This report tracks a search for the biaxial strain in the (100) plane that brings the maximum atomic spin moment of MnN (I4/mmm) to 3.01 μB within 0.01 μB, using PBEsol in VASP. At present, runs can be done only at -2, -1, 0, +1 and +2 %.

We start at -1 % and obtain 2.85 μB. This falls short of the target. To learn the direction, we run at 0 % and get 2.91 μB. By a straight line through the last two points, the target lies near +1.7 %. At +2 %, the closest available, the result is 3.01 μB. This is close enough to the target, and the search ends after three runs.